At which pressure does the longitudinal speed of sound of NaAlSi (P4/nmm) reach 6.6 km/s, within 0.1 km/s? Answered by PET-OMAD-S calculations in UPET. Settings other than 0, 2, 4 and 6 GPa cannot be run.

Beginning at 2 GPa: 6.1 km/s. The value is below target. One run does not show which way to go, so 6 GPa is tried next, giving 6.7 km/s. That meets the target of 6.6 km/s within tolerance after two runs. Search complete. An interpolation between runs puts exactly 6.6 km/s at about 5.33 GPa.